# Finding the pressure at which MnCd2Rh (Heusler) reaches a chosen change in volume per atom

Problem: at which pressure does the change in volume per atom of MnCd2Rh (Heusler) reach −4.308 %, within 0.200 %? We answer this with PBE calculations in Quantum ESPRESSO 7.5. Calculations are available only at the following settings: 1.5, 3, 4.5 and 6 GPa.

We begin at 1.5 GPa and obtain −1.409 %.

Our first choice was an extreme setting, and it produced a value that is too high. Only one side of the range is left to search. Running 4.5 GPa gives −3.833 %.

The last step helped but did not go far enough. At 6 GPa the result is −4.923 %.

Between the neighbouring settings 4.5 GPa and 6 GPa lies the target, −4.308 %, but neither result is within the tolerance. The search therefore ends without a match. The closest is 4.5 GPa, giving −3.833 %. Interpolating in a straight line gives about 5.2 GPa.